# Screening crystals of space group P-43m for a target band gap

Which of 9 crystals of space group P-43m has a band gap of 0.69 eV, within 0.10 eV? To find out, we calculate the band gap of one candidate after another with vdW-DF-cx in SIESTA 5.4.2.

Earlier calculations provide the formation energy for every candidate, as summarised below.

| candidate | formation energy (eV/atom) |
|---|---|
| InB3Sb4 | 0.51 |
| Zn4Te3Se | −0.37 |
| CuAg3Br4 | −0.41 |
| InB3N4 | −0.56 |
| LiAlF4 | −3.30 |
| Zn4TeSe3 | −0.53 |
| Cu3AgBr4 | −0.37 |
| Cd4Te3Se | −0.30 |
| Cd4TeSe3 | −0.43 |

The choice of candidates is guided by earlier results for crystals of space group P-43m, in which a higher formation energy mostly came with a smaller band gap. The search begins with LiAlF4. Its calculated band gap is 6.97 eV. To bring the value down, we go to a higher formation energy. The candidate Cd4Te3Se, at −0.30 eV/atom, gives 0.64 eV. This crystal is the one sought, and the search ends with two runs in total.